### Screening crystals of two elements for a target minimum direct gap

The question is which of 14 crystals of two elements reaches a minimum direct gap of 5.8 eV, with a tolerance of 0.2 eV. Candidates are calculated individually with RPBE in VASP. The crystal structures were relaxed with PBEsol before these calculations. For each candidate, the mean atomic mass is available in advance:

| candidate | mean atomic mass (u) |
|---|---|
| GaAs (zinc blende) | 72 |
| Si3Ge2 (C2/m) | 46 |
| SiO2 (Pna2_1) | 20 |
| TiO2 (Pbca) | 27 |
| In2S3 (R-3c) | 65 |
| Sc2O3 (R3m) | 28 |
| SiO2 (P3_221) | 20 |
| SiO2 (Pccn) | 20 |
| Si7Sn5 (Cm) | 66 |
| PbCl2 (fluorite) | 93 |
| ZrC (P6_3mc) | 52 |
| HfO2 (P2_1/c) | 70 |
| SiC (P6_3mc) | 20 |
| ZrO2 (I4_1/amd) | 41 |

The candidates are crystals of two elements. For such crystals of two elements, earlier results link a higher mean atomic mass with a smaller minimum direct gap in most cases. The choice relies on this link. For the first candidate, HfO2, the minimum direct gap comes out as 4.2 eV. The result is too low, so the next candidate has a lower mean atomic mass: ZrC, at 52 u. It gives 0.8 eV. The result for ZrC moved away from the target, against the rule of thumb, so mean atomic mass alone does not decide the outcome. The search continues. To bring the value up, SiO2 (Pna2_1) is calculated next, with a lower mean atomic mass of 20 u. It yields 5.9 eV. This is within the tolerance. The search ends after three runs with this crystal.